# Screening crystals that contain phosphorus for a target effective electron mass

Among 11 crystals that contain phosphorus, the search looks for an effective electron mass of 0.319 mₑ, within 0.010 mₑ. Each candidate is calculated in turn with TASK in GPAW. The structures used here were relaxed with PBEsol in advance. Earlier calculations give the following band gap for the candidates.

| candidate | structure | band gap (eV) |
|---|---|---|
| AlGaInP3 | P3m1 | 2.183 |
| Sc2AsPO8 | I-4m2 | 5.467 |
| GaIn2P3 | I-4m2 | 1.993 |
| BP | zinc blende | 1.473 |
| GaP | zinc blende | 2.385 |
| In3CuP2Te2 | P-4m2 | 0.770 |
| AlInP2 | P3m1 | 2.384 |
| AlP | zinc blende | 2.477 |
| Li3P | P6_3/mmc | 1.742 |
| InP | zinc blende | 1.850 |
| Ga3SbP2 | I-4m2 | 1.326 |

Among crystals that contain phosphorus, a larger band gap has mostly gone with a larger effective electron mass in earlier results, and the choice follows this.

The search starts with BP, which gives 0.290 mₑ.

That is too low, so a crystal with a larger band gap is next: Li3P, at 1.742 eV. It gives 0.316 mₑ.

With this result the search is complete: this crystal meets 0.319 mₑ.